## Tuning the mean nearest-neighbour distance of SrCl2 (fluorite) by thickness of a film with (110) faces

We look for the thickness of a film with (110) faces at which the mean nearest-neighbour distance of SrCl2 (fluorite) reaches 2.9620 Å, within 0.0005 Å, using SevenNet-l3i5+D3(BJ) in SevenNet 0.13.0. Runs can only be done at 7.3, 12.2, 17.1 and 22 Å.

First, at 17.1 Å: 2.9729 Å.
That is too high, and one run does not show which way to go, so a second run follows at 7.3 Å. It gives 2.9622 Å.
The target of 2.9620 Å is thus met within the tolerance after two runs.